The target is a density of 6.995 g/cm³ for Ba2HfTiO6 (Pmm2), to within 0.020 g/cm³. The setting varied is biaxial strain in the (001) plane, and each run uses PET-OMat-S in UPET. Calculations are available only at the following settings: -2.4, -1.2, 0, +1.2 and +2.4 %.

The first run, at +2.4 %, gives 6.785 g/cm³.

The value so far is too low. Since stretching a crystal usually lowers its density, the next setting is +1.2 %, on the side this points to. It gives 6.892 g/cm³.

On a straight line through the previous two results the target falls at about 0.0 %. Running at 0 %, the nearest setting, gives 6.996 g/cm³.

The search is complete after three runs, since the result lies within the tolerance.